Finding the biaxial strain in the (001) plane that gives HfW3S4O4 (Cmmm) a wanted strain normal to the plane

At which biaxial strain in the (001) plane does the strain normal to the plane of HfW3S4O4 (Cmmm) reach 0.707 %, within 0.100 %? We answer this with PBE calculations in VASP. The choice is limited to -1.5, -0.75, +0.75 and +1.5 %, the only settings at which runs can be made.

At +1.5 %, the first result is -1.169 %. Because a crystal that is stretched in a plane usually gets thinner across it, a value that is too low points to +0.75 %. That run gives -0.626 %. From the last two runs, a linear estimate puts the target at about -1.09 %. At -0.75 %, the nearest available setting, the result is 0.658 %. That is close enough to 0.707 %, so we stop.